Task: find the strain along [100] under uniaxial stress at which the density of ZrTiN2 (C2/m) reaches 6.46 g/cm³, within 0.01 g/cm³. Calculations with r2SCAN in VASP. Runs are available only at -4.5, -3, -1.5 and 0 %.

Run 1, at 0 %: 6.36 g/cm³. The result is too low, and stretching a crystal usually lowers its density. That points to -1.5 %, which was run next and gives 6.41 g/cm³. Estimate by straight line: -3.0 %. Next run at -3 %: 6.45 g/cm³. This is within the tolerance around the target of 6.46 g/cm³, so the search ends here after three runs.